Screening crystals of four elements by formation energy

Among 12 crystals of four elements, the search looks for a formation energy of -0.65 eV/atom, within 0.10 eV/atom. Each candidate receives its own calculation with PBE in GPAW 26.7.0.

The table below gives the known mean atomic mass for all candidates.

\begin{tabular}{lr}
\hline
candidate & mean atomic mass (u) \\
\hline
SrAs2H4O8 (P-1) & 24.6 \\
Zr2Fe2AsI (R3m) & 82.7 \\
MnGaPtOs (F-43m) & 127.5 \\
GaCuTeS (I2\_12\_12\_1) & 73.2 \\
SrAgSeBr (P4/nmm) & 88.6 \\
Hf2WSiO8 (P2) & 58.1 \\
HfZnCu2O4 (P-3m1) & 54.4 \\
LuInSi2O7 (C2) & 41.6 \\
Sc2GeTe3Se (Imm2) & 89.2 \\
LuYV2O8 (I-4) & 41.1 \\
BaCoSnSe4 (I-4) & 90.1 \\
Mg4ZrSiO8 (C2/m) & 24.6 \\
\hline
\end{tabular}

In earlier results for crystals of four elements, the formation energy is mostly higher when the mean atomic mass is higher. The candidates are chosen with this in mind.

1. SrAgSeBr comes first and gives -1.24 eV/atom.
2. The value is too low, so BaCoSnSe4, with a higher mean atomic mass of 90.1 u, comes next and gives -0.69 eV/atom.

This crystal meets the target of -0.65 eV/atom, so no further candidate follows.